The biaxial strain in the (001) plane at which ZnCdTeSe (Pmm2) has a band gap of 0.702 eV (tolerance 0.005 eV) is determined from a series of PBE calculations with Quantum ESPRESSO. Structures: relaxed with LDA prior to the calculations reported here. Calculations are available only at -2, -1, 0, +1 and +2 %.

Starting at +2 %, the value obtained is 0.767 eV.

The value from the first run, taken at the outermost setting, was too high. This left one side of the range open, and 0 % was tried next, with the result 0.728 eV.

A straight line through the last two results puts the target near −1.3 %. At −1 %, the nearest setting available, the value is 0.703 eV.

The value of 0.703 eV at −1 % lies within the tolerance, and the search ends after three runs.

All runs described above are listed below in the order in which they were carried out.

\begin{tabular}{lr}
\hline
strain (\%) & band gap (eV) \\
\hline
2 & 0.767 \\
0 & 0.728 \\
-1 & 0.703 \\
\hline
\end{tabular}